We want to find which of 11 films that contain aluminium has an electron affinity of 3.538 eV, within 0.030 eV. We calculate the electron affinity for one candidate at a time with HSE06@PBE in GPAW. Before these calculations, we relax the crystal structures with PBEsol. Earlier calculations supply the band gap for all candidates, and I list them here.

```
candidate        crystal structure    film  band gap (eV)
Al3SbAsP(010)                   Cm   8.2 Å          1.717
Al5GaN6(10-10)                P31m   9.4 Å          4.111
AlGaInAs3(010)                  Cm   8.2 Å          1.741
Al2CS(11-20)                   R3m   6.9 Å          1.981
AlGa5P6(010)                    Cm  11.5 Å          1.763
AlGaInSb3(100)                Imm2  11.1 Å          1.025
Al3As2P(010)                    Cc   6.0 Å          0.854
Al3AsP2(11-20)                P3m1   7.8 Å          1.960
Al2InAs2P(100)               I-4m2   8.1 Å          1.658
Al3Ga2AsP4(010)                 Cm   3.9 Å          2.760
AlAsN2O(010)                    Cc   8.7 Å          3.560
```

To choose the next candidate, I rely on earlier results for films that contain aluminium: those with a larger band gap mostly have a smaller electron affinity. We start with Al3As2P(010), whose electron affinity comes out at 4.909 eV. This is above the target, so we pick a crystal with a larger band gap next: AlAsN2O(010), with a band gap of 3.560 eV. It gives 3.725 eV. A straight line through the last two results places the target at a band gap of about 3.987 eV. Of the remaining candidates, Al5GaN6(10-10) comes closest (4.111 eV), and it gives 2.656 eV. The search toward the target of 3.538 eV ends without a match. Based on the results and the rule I follow, the band gap should lie between 3.560 eV and 4.111 eV, but none of the candidates I have not yet tried falls there. The closest value belongs to AlAsN2O(010): 3.725 eV.